Of 8 crystals of space group Fm-3m, one is sought whose band gap comes to 2.49 eV, within 0.10 eV. Each candidate is calculated in turn with rev-vdW-DF2 in Quantum ESPRESSO. The geometries used here had been relaxed with PBEsol. Known values of the mean atomic mass for all candidates:

| candidate | mean atomic mass (u) |
|---|---|
| Cs2InAuBr6 | 105.70 |
| Cs2SnCl6 | 66.36 |
| Rb2HfCl6 | 62.46 |
| Cs2SnBr6 | 95.99 |
| Cs2InSbBr6 | 98.18 |
| Cs2InBiBr6 | 106.90 |
| Rb2TiCl6 | 47.94 |
| Cs2ScInBr6 | 90.50 |

Among crystals of space group Fm-3m, a higher mean atomic mass has mostly gone with a smaller band gap in earlier results, and the search uses this as a guide.

1. The search starts with Cs2ScInBr6, which gives 2.10 eV.
2. This is too low, so the next candidate has a lower mean atomic mass: Cs2SnCl6, at 66.36 u. It gives 2.50 eV.

The result lies within the tolerance, so this crystal is the one sought. The search took two runs.